I looked for the strain along a shortest lattice vector under uniaxial stress at which Pt2Sn2Te3SeS4 (single layer) has a mean nearest-neighbour distance of 2.547 Å, allowing 0.001 Å either way, using MACE-MPA-0 in MACE. As it stands, we can compute results at 0, +1.5, +3 and +4.5 % and at no other settings.

I began at 0 %, which gave 2.538 Å. It is known that stretching a crystal usually moves its atoms apart. As the value was too low, the next run used +3 %, and the result was 2.544 Å. A linear estimate from the last two runs places the target at about +4.5 %. I ran the nearest available setting, +4.5 %, and obtained 2.547 Å. As this is within the tolerance, no further runs were needed. The search took three runs in total.